**Finding a crystal with a given minimum optical phonon frequency among crystals of four elements**

Task: among 12 crystals of four elements, find one whose minimum optical phonon frequency is 131.4 cm⁻¹, within 2.0 cm⁻¹. Candidates are computed one after another. We use PET-OMAD-S in UPET. The bulk moduli below are taken from earlier calculations, one per candidate.

| candidate | structure | bulk modulus (GPa) |
|---|---|---|
| NaPdPSe4 | I4/mcm | 19.43 |
| ScGa3In2N6 | P3m1 | 152.34 |
| TaMo2CN2 | P-6m2 | 337.85 |
| Mg2Cd2SeS3 | Cmmm | 73.57 |
| MgZnCd2Te4 | Pm | 40.72 |
| MgCd2Se2S | Imm2 | 51.50 |
| TaNbWC3 | I4mm | 311.40 |
| In3AgAs2Se2 | P-4m2 | 52.38 |
| ZnCdHgSe3 | Imm2 | 54.31 |
| MgZnCdSe3 | P3m1 | 52.08 |
| MgPb2SeS2 | P3m1 | 56.05 |
| Zn2Be2Te3S | Cm | 58.73 |

For crystals of four elements, bulk moduli and minimum optical phonon frequencies mostly rise together in earlier results. So a higher bulk modulus points to a higher minimum optical phonon frequency. The choice follows this rule.

We start with MgZnCd2Te4. The result is 29.1 cm⁻¹. The result lies below the target. So we move to a higher bulk modulus. TaMo2CN2, with 337.85 GPa, gives 132.1 cm⁻¹. This matches the target of 131.4 cm⁻¹. The crystal sought is found after two runs.